The aim was to find the share of Ga replaced by Al at which the lattice parameter a of LiGaC (half-Heusler) reached 4.937 Å, within 0.002 Å. This was done with PET-OMAD-S calculations in UPET. Runs were possible at 0, 25, 50, 75 and 100 % and at no intermediate or further settings.

A first run was made at 25 % and gave 4.928 Å. The value was too low. Since one run alone did not show which way to go, a second run followed at 50 %, giving 4.918 Å.

Drawing a straight line through the last two results placed the target near 2 %. The closest setting available was 0 %, and it gave 4.938 Å. This was within the tolerance, and the search ended there.